Crystals of three elements: locating a target effective hole mass

Among 16 crystals of three elements, which has an effective hole mass of 2.12 mₑ, within 0.07 mₑ? We calculate the effective hole mass for one candidate after another with optB88-vdW in VASP. From earlier calculations, the candidates have the following band gap:

| candidate | band gap (eV) |
|---|---|
| BiSeS (C2/m) | 0.7 |
| ZnBeTe2 (Pmc2_1) | 1.7 |
| HfPtSi (half-Heusler) | 1.3 |
| YAlO3 (cubic perovskite) | 2.9 |
| PbTiO3 (P4mm) | 1.8 |
| Cu4ICl3 (P-43m) | 0.6 |
| PbTiO3 (cubic perovskite) | 1.6 |
| MgP2O6 (C2/m) | 4.9 |
| GeBi2Te4 (R3m) | 0.4 |
| WSeS (P6_3mc) | 0.9 |
| ScInN2 (R-3m) | 1.9 |
| InBN2 (R3m) | 0.8 |
| YGaN2 (R-3m) | 1.7 |
| Zn4TeSe3 (P-43m) | 0.9 |
| GaBP2 (P-4m2) | 0.5 |
| MgTiO3 (R3c) | 3.3 |

The choice is guided by a trend seen in earlier results for crystals of three elements: a larger band gap mostly comes with a larger effective hole mass. Start with Zn4TeSe3. The result is 0.18 mₑ. The result falls short of the target. We therefore choose MgP2O6, whose band gap is larger (4.9 eV), and obtain 2.10 mₑ. The condition is satisfied, and the search is complete after two runs.